MgHgO2 (R-3m) with the strain along [0001] under uniaxial stress varied to match a required density

Using PBEsol in Quantum ESPRESSO 7.5, we searched for the strain along [0001] under uniaxial stress at which the density of MgHgO2 (R-3m) equalled 7.97 g/cm³ within 0.01 g/cm³. Calculations were limited to the settings -1.2, 0, +1.2 and +2.4 %.

A first run was made at 0 %. It gave 8.01 g/cm³. Given a value that was too high, and given that stretching a crystal usually lowers its density, the search moved to +2.4 %. The calculation returned 7.92 g/cm³. Drawing a straight line through the last two results, we estimated the target at about +1.1 %. We ran at +1.2 %, the nearest available setting, and obtained 7.97 g/cm³. The result was close enough to 7.97 g/cm³, within the tolerance, and the search stopped here.